The task is to find the biaxial strain in its plane at which MoS2 (single layer) has an ionisation energy of 5.885 eV, within 0.005 eV. The runs use PBE in VASP. Runs can be done only at 0, +0.5, +1 and +1.5 %.

At 0 %, the first run gives 5.922 eV.

At the outermost setting the value was already too high. The remaining settings therefore all lie on one side, and +0.5 % comes next, giving 5.885 eV. That result is close enough to the target of 5.885 eV, and the search stops after two runs.